Using PBEsol in Quantum ESPRESSO, the volume per atom of Pb (bcc) is calculated at several values of the strain along [001] under uniaxial stress until it comes to 29.825 Å³, within 0.010 Å³. The available settings are -0.5, 0, +0.5 and +1 %. Runs at other values are not possible.

A first calculation at 0 % gives 29.800 Å³. The result lies below the target. To find the direction, a second point is calculated at −0.5 %. It gives 29.870 Å³. The search ends without a match. The target 29.825 Å³ lies between the results for −0.5 % and 0 %, which are neighbouring settings, but neither result is within the tolerance. The closer one is 0 %, with 29.800 Å³. A straight line between the two results reaches the target at about −0.18 %.